Goal: a c-axis product of resistivity and mean free path of 101.05 ×10⁻¹⁶ Ω m² for Ba2N (R-3m), within 6.00 ×10⁻¹⁶ Ω m², by choosing the pressure. Method: r2SCAN, run in the unnamed plane-wave code. Only the settings 0, 0.5, 1 and 2 GPa are open to us.

The search starts at 0 GPa, which gives 216.50 ×10⁻¹⁶ Ω m². The first run used an extreme setting. Its value is too high. Only settings on one side remain. The next run uses 1 GPa. It gives 131.35 ×10⁻¹⁶ Ω m². The last step helped but fell short. Going on to 2 GPa gives 100.68 ×10⁻¹⁶ Ω m². That result is close enough to the target of 101.05 ×10⁻¹⁶ Ω m². The search stops here.